## Search among crystals of two elements for a target effective electron mass

Calculations with PBE in SIESTA are run on 11 crystals of two elements, one after the other, until one has an effective electron mass of 0.616 mₑ within 0.060 mₑ. The geometries used here come from a prior PBEsol relaxation.

For each candidate, the band gap from earlier calculations is shown in the table.

| candidate | band gap (eV) |
|---|---|
| SnS2 (Fd-3m) | 1.14 |
| Si11Ge3 (Imm2) | 0.48 |
| SnO2 (Pbcn) | 1.10 |
| ZrO2 (P2_1/c) | 3.54 |
| In2S3 (R-3c) | 0.54 |
| Mg3P2 (Pn-3m) | 1.06 |
| BaSe (rock salt) | 2.28 |
| Si3N4 (Fd-3m) | 3.36 |
| Ge3N4 (Fd-3m) | 2.17 |
| Sc2O3 (R-3c) | 4.20 |
| CrCl2 (Pnn2) | 0.83 |

In earlier results for crystals of two elements, band gap and effective electron mass mostly rise together. We pick candidates with this in mind.

The first candidate is BaSe. Its effective electron mass comes out at 0.360 mₑ. To bring the value up, a crystal with a larger band gap is chosen. This is ZrO2 (3.54 eV), which gives 1.415 mₑ. This is too high. A crystal with a smaller band gap is next: Si3N4, with 3.36 eV. It gives 0.383 mₑ. The search stopped after three runs. According to the results and the search rule, the wanted band gap lies between 3.36 eV and 3.54 eV. No untried candidate has a band gap in this range. The closest result was 0.383 mₑ, for Si3N4.